Which pressure puts the lattice parameter b of LaTi2SbO6 (Cm) at 5.26 Å, within 0.01 Å? Calculations with PBEsol in GPAW 26.7.0 settle it. Runs are only available at 0, 4, 8 and 16 GPa.

Starting at 8 GPa: 5.35 Å. Pressure usually shortens the lattice parameters. With the current value too high, that points to 16 GPa, and the run there gives 5.26 Å. That is close enough, so the search stops after two runs.